## Which of the crystals that contain lithium has the minimum direct gap we want?

Calculations with LDA in SIESTA are made one candidate at a time, to find which of 13 crystals that contain lithium has a minimum direct gap of 1.2 eV, within 0.1 eV. The atoms sit where a prior relaxation with PBEsol placed them.

Known values of mean atomic mass for all candidates are collected below.

\begin{tabular}{lr}
\hline
candidate & mean atomic mass (u) \\
\hline
KLiO2 (P6\_3/mmc) & 19.5 \\
LiNbS2 (P6\_3/mmc) & 41.0 \\
Li2GaBO4 (C2/m) & 19.8 \\
Ba2LiGaO4 (P4/mmm) & 51.9 \\
Li3AgH8N4 (I-4) & 12.0 \\
CaLiP (P-62m) & 26.0 \\
LiGaS2 (Pmn2\_1) & 35.2 \\
NaLi2H3 (P-3m1) & 6.6 \\
LiAgTe (Pnma) & 80.8 \\
NaLi3H8N4 (I-4) & 6.7 \\
LiH2N (I-4) & 5.7 \\
Ca3Li3SbAsP (P-6) & 41.0 \\
Li4TiO4 (Cmcm) & 15.5 \\
\hline
\end{tabular}

Earlier results for crystals that contain lithium show that those with a higher mean atomic mass mostly have a smaller minimum direct gap, which helps guide the choice.

The search starts with Li3AgH8N4, which gives 2.1 eV. Since the value is above the target, CaLiP follows, its mean atomic mass of 26.0 u being higher. It returns 1.2 eV. That matches the target of 1.2 eV, so this crystal is the one sought.